# Finding the pressure that gives AlB2N3 (R32) a target lattice parameter c

At which pressure does the lattice parameter c of AlB2N3 (R32) reach 19.305 Å, within 0.050 Å? Calculations with rVV10 in the unnamed plane-wave code answer this. Calculations are available only at the following settings: 0, 0.5, 1 and 2 GPa.

A first calculation at 2 GPa yields 18.622 Å. The value so far is too low. Since pressure usually shortens the lattice parameters, the next run moves to 1 GPa, which gives 19.033 Å. The linear estimate from the last two runs is about 0.34 GPa. We take 0.5 GPa, the nearest setting available, and obtain 19.278 Å. With this value inside the tolerance, no further runs are needed.